# Finding a crystal with a given Debye temperature among crystals that contain nickel

The aim is to identify, among 13 crystals that contain nickel, one with a Debye temperature of 266 K (within 6 K), calculating candidates one after another with EAM in LAMMPS 22 Jul 2025. The table that follows gives the mean atomic mass of each candidate, known in advance.

```
candidate,structure,mean atomic mass (u)
FeCoNi2,Pmmm,58.0
FeCoNi,Imm2,57.8
Co3NiCu8Ag4,P3m1,73.5
Co3Ni4Ag,P2/m,64.9
Ti2NiW,P4/mmm,84.6
Fe2Ni5Pd4Pt,Pm,85.5
FeCoNi2Pt4,Pmmm,126.6
Al2Ni5Pt,I4/mmm,67.8
Fe4NiPd2Pt,C2/m,86.2
CoNiCu,Imm2,60.4
Fe2Ni5,C2/m,57.9
Co3NiCu4,Pm,61.2
FeCoNi2,Pmm2,58.0
```

In earlier results for crystals that contain nickel, a higher mean atomic mass usually came with a lower Debye temperature. Candidates were selected with this in mind.

To begin, Co3NiCu4 is taken, giving a Debye temperature of 398 K. The value lies above the target. The search therefore moves to Fe4NiPd2Pt, whose mean atomic mass of 86.2 u is higher, and obtains 306 K. Too high. A crystal with a higher mean atomic mass is chosen, FeCoNi2Pt4 (126.6 u), and gives 270 K. Hence this crystal is the one being looked for, and no further candidates need to be examined.